Using r2SCAN+D3(BJ) in the unnamed code, we compute the effective electron mass of 11 crystals that contain yttrium one by one until a candidate reaches 0.48 mₑ within 0.01 mₑ.

The following table collects the minimum direct gap of each candidate as obtained in earlier calculations.

```json
[
  {"candidate": "YScInN3", "structure": "P3m1", "minimum direct gap (eV)": 2.393},
  {"candidate": "YScAlN3", "structure": "P3m1", "minimum direct gap (eV)": 1.901},
  {"candidate": "YSc2Ga2N5", "structure": "Imm2", "minimum direct gap (eV)": 1.431},
  {"candidate": "YInO3", "structure": "R32", "minimum direct gap (eV)": 3.460},
  {"candidate": "PaYO4", "structure": "I4_1/amd", "minimum direct gap (eV)": 3.420},
  {"candidate": "YSc2InN4", "structure": "I-4m2", "minimum direct gap (eV)": 1.162},
  {"candidate": "BaYSe2F", "structure": "P4/mmm", "minimum direct gap (eV)": 2.219},
  {"candidate": "LaYAl2O6", "structure": "I-42m", "minimum direct gap (eV)": 4.185},
  {"candidate": "YSc2InN4", "structure": "P2/m", "minimum direct gap (eV)": 1.186},
  {"candidate": "YAl3O6", "structure": "R3", "minimum direct gap (eV)": 5.937},
  {"candidate": "YSiTe3", "structure": "P-31m", "minimum direct gap (eV)": 1.328}
]
```

Among crystals that contain yttrium, earlier results indicate that the minimum direct gap and the effective electron mass mostly rise together, with a larger minimum direct gap pointing to a larger effective electron mass. This guides the search.

YSc2InN4 (I-4m2) comes first, with a calculated effective electron mass of 0.34 mₑ. Since the result is too low, the next candidate has a larger minimum direct gap. YSiTe3 (1.328 eV) gives 0.44 mₑ. The result lies below the target, which points to YSc2Ga2N5 with its larger minimum direct gap of 1.431 eV. It yields 0.36 mₑ. The rule of thumb fails for YSc2Ga2N5, whose result lies further from the target. The minimum direct gap alone thus does not determine the result, and we continue. A larger minimum direct gap should raise the result, so we calculate YScAlN3, with 1.901 eV, and find 0.31 mₑ. The result for YScAlN3 moves away from the target, against the rule of thumb, so the minimum direct gap is not all that counts. We continue the search. A larger minimum direct gap should raise the result, so we calculate YScInN3, with 2.393 eV, and find 0.49 mₑ. We reach the target with YScInN3, at 0.49 mₑ, after five runs in total.